Pressure as a handle on the maximum zone-centre phonon frequency without LO shift of SrTiO3 (cubic perovskite)

The goal is to find the pressure at which the maximum zone-centre phonon frequency without LO shift for SrTiO3 (cubic perovskite) comes to 541.74 cm⁻¹, within 2.00 cm⁻¹. I ran PBEsol calculations in Quantum ESPRESSO 7.5 at several settings. Runs are limited to 0, 2, 4 and 6 GPa, and no other settings are available.

At 0 GPa, the first calculation comes out at 529.26 cm⁻¹. Since the first run used an extreme setting and its value was too low, the search can only move one way from there. The next run, with 2 GPa, gave 540.59 cm⁻¹. This one is inside the tolerance, which ends the search.